### Finding the biaxial strain in the (110) plane that gives SiO2 (rutile) a chosen band gap

Which biaxial strain in the (110) plane gives SiO2 (rutile) a band gap of 7.0 eV, within 0.1 eV? Calculations with HSE06@PBE, carried out in GPAW, settle this. The geometries used here come from an earlier relaxation with PBEsol. Runs can be carried out at 0, +1.5, +3 and +4.5 %, and at no other setting.

At 0 %, the first calculation gives 7.5 eV. The first run used an extreme setting, and its value was too high. Only settings on one side therefore remain. The next run uses +1.5 %. It gives 7.0 eV. The target of 7.0 eV is thus met within the tolerance. The search ends after two runs.